The aim is to find the strain along [100] under uniaxial stress at which the density of VPtTe4 (P2/m) equals 8.522 g/cm³, within a tolerance of 0.004 g/cm³. The calculations use PBE+D3(BJ) in GPAW 26.7.0. The set of settings at which calculations were possible is limited to -2.4, -1.6, -0.8 and 0 %.

The starting point is −0.8 %, for which the calculation returns 8.552 g/cm³. At this stage the result is too high. It is known that stretching a crystal usually lowers its density, and the search therefore moves to 0 %. This setting gives 8.524 g/cm³. The result is therefore within the tolerance, and the search concludes.